This study identifies, by calculation, the biaxial strain in the (10-10) plane required for the density of YCuTe2 (P3m1) to equal 6.09 g/cm³ within 0.01 g/cm³. All runs use PBEsol as implemented in VASP. The settings considered here are limited to -1.2, 0, +1.2 and +2.4 %.

A first run is performed at 0 % and gives 6.26 g/cm³. The present value is too high. Because stretching a crystal usually lowers its density, the appropriate next setting is +2.4 %, and this yields 6.09 g/cm³. The result agrees with 6.09 g/cm³ to within the tolerance, so the search ends here, after two runs in total.